Among 12 crystals that contain carbon, the goal is a minimum direct gap of 3.121 eV, within 0.100 eV. Candidates are calculated individually with WC using GPAW. The atomic positions and cell shapes were taken from a prior PBEsol relaxation. Each candidate's mean atomic mass is known beforehand and shown below.

\begin{tabular}{lrr}
\hline
candidate & structure & mean atomic mass (u) \\
\hline
Si7SnC8 & P3m1 & 25.71 \\
BaMgC2O6 & R-3m & 28.17 \\
GeSe4C & C2/m & 66.75 \\
K2PdC2 & P-3m1 & 41.73 \\
RbNaCO3 & P3m1 & 28.08 \\
Si7SnC8 & Pm & 25.71 \\
TiSiC2 & R3m & 24.99 \\
BaZnC2O6 & R-3m & 32.27 \\
SiC & zinc blende & 20.05 \\
CaMgC2O6 & R-3 & 18.44 \\
ZrSiC2 & R3m & 35.83 \\
Si5PbC6 & Cm & 34.97 \\
\hline
\end{tabular}

Among crystals that contain carbon, the earlier results show a trend: a higher mean atomic mass mostly comes with a smaller minimum direct gap. This tells us where to look. The first candidate is BaMgC2O6, with a minimum direct gap of 4.173 eV. Since the result is too high, I moved to a crystal with a higher mean atomic mass, namely Si5PbC6 (34.97 u), which gives 1.035 eV. The linear estimate from the last two results is a mean atomic mass of roughly 30.45 u. BaZnC2O6, with 32.27 u, is the closest of those left, and its result is 3.126 eV. This crystal matches the target within tolerance, which ends the search.